We look for an effective hole mass of 1.20 mₑ, within 0.06 mₑ, among 11 crystals that contain gallium. Each candidate is calculated in turn with LDA in SIESTA.

From previous calculations, the band gaps of the candidates are:

| candidate | structure | band gap (eV) |
|---|---|---|
| AlGa2BAs4 | Pm | 0.649 |
| Al3GaO6 | R3 | 5.040 |
| AlGaInAs3 | P3m1 | 0.308 |
| Ga4AsP3 | Amm2 | 1.290 |
| Sc2AlGaInN5 | Imm2 | 1.358 |
| Sr3Ga2Cl2O5 | I4/mmm | 1.994 |
| GaAl3As4 | P-43m | 1.116 |
| Ga2BAs2P | Imm2 | 0.345 |
| Ga2In6Se5S3 | Pm | 0.473 |
| Al5Ga2InTe3Se5 | Pm | 0.755 |
| GaAlSb2 | Cm | 0.482 |

The choice is guided by a trend seen earlier for crystals that contain gallium. Those with a larger band gap mostly show a larger effective hole mass.

First calculated: Al3GaO6, giving 1.78 mₑ. Above the target. Next is Sr3Ga2Cl2O5, with a band gap of 1.994 eV, which is smaller. The calculation gives 1.47 mₑ. Too high, so a smaller band gap is wanted next. Ga4AsP3, with 1.290 eV, gives 0.17 mₑ. The linear estimate from the last two results is a band gap of about 1.848 eV. The closest remaining candidate is Sc2AlGaInN5 (1.358 eV). It gives 0.47 mₑ. No crystal was found. Over four runs, the results narrowed the expected band gap to the range from 1.358 eV to 1.994 eV, and the rule used for the search points to the same range. None of the remaining candidates has a band gap there. Sr3Ga2Cl2O5 came closest, with 1.47 mₑ.